The aim is to find the thickness of a film with (001) faces at which Ga2O3 (C2/m) reaches a mean nearest-neighbour distance of 1.8513 Å, to within 0.0010 Å. We use r2SCAN calculations, run in the unnamed plane-wave code. The workflow supports runs at 5.6, 11.3, 16.9 and 22.6 Å and at no other settings.

We start at 5.6 Å, which gives 1.8255 Å.

A first run at the outermost setting gave a value that was too low. The only way to go from there is toward the other end, so we tried 11.3 Å next and got 1.8426 Å.

That moved in the right direction, though not far enough. The next run is at 16.9 Å, further on, and gives 1.8470 Å.

The last step helped but did not go far enough, so we move on to 22.6 Å. The result there is 1.8507 Å.

That falls within the tolerance, which finishes the search after four runs.